To find the biaxial strain in the (001) plane at which the mean nearest-neighbour distance of LiScCoH5 (P4/nmm) comes to 1.7243 Å (within 0.0010 Å), I did a series of PET-OMat-S calculations with UPET 0.3.1. For the setting itself, the options are limited to -3, -1.5, 0, +1.5 and +3 %.

First I tried 0 % and got 1.7210 Å. With the current value too low, and given that stretching a crystal usually moves its atoms apart, the sensible next step was +1.5 %. It produced 1.7281 Å. Neither of the adjacent settings 0 % and +1.5 % gets within the tolerance, although 1.7243 Å lies between what they give. The best of them is 0 %, with 1.7210 Å. By linear interpolation the target would be reached at about +0.7 %, which is not one of the available settings.